The aim of this search is to find the biaxial strain in the (001) plane at which the minimum optical phonon frequency of WB4 (Immm) reaches 290.1 cm⁻¹, within 3.0 cm⁻¹. The question is answered with PBEsol calculations in the unnamed code. The calculations are possible at the settings -1.5, -0.75, 0, +0.75 and +1.5 % and at no others.

At 0 %, the first run gives a value of 316.0 cm⁻¹. With the value above the target and only one run available, it is not clear in which direction to proceed, so the setting is tried at -0.75 % as well. This gives 329.0 cm⁻¹.

The last two runs define a straight line that crosses the target at about +1.49 %. Of the available settings, +1.5 % is closest, and it yields 290.9 cm⁻¹. With this result the target of 290.1 cm⁻¹ is met within the tolerance, and the search ends.